The question in this section is which of 11 crystals of two elements has a density of 7.379 g/cm³, to within 0.080 g/cm³. The density was calculated one candidate at a time with PBE in GPAW.

For each candidate, the known mean atomic mass is shown in the table below.

| candidate | mean atomic mass (u) |
|---|---|
| AgI (rock salt) | 117.39 |
| CuO (P4/mmm) | 39.77 |
| CdO (wurtzite) | 64.20 |
| TlCl (CsCl type) | 119.91 |
| NdN (rock salt) | 79.12 |
| ZnO (wurtzite) | 40.69 |
| HgTe (zinc blende) | 164.09 |
| TiNi (CsCl type) | 53.28 |
| GaAs (Imm2) | 72.32 |
| CuO (NiAs type) | 39.77 |
| BN (P6_3/mmc) | 12.41 |

Previous results indicate that, for crystals of two elements, those with a higher mean atomic mass tend to have a higher density as well. I used this to select the candidates. The search started with CuO (P4/mmm), giving a density of 5.698 g/cm³. The result falls short of the target, so GaAs was chosen for its higher mean atomic mass (72.32 u). It gives 6.201 g/cm³. Based on a straight line through the last two results, the mean atomic mass needed is about 148.55 u. The closest remaining candidate is HgTe (164.09 u), giving 7.425 g/cm³. This is within the tolerance, so this crystal is the one that was being looked for.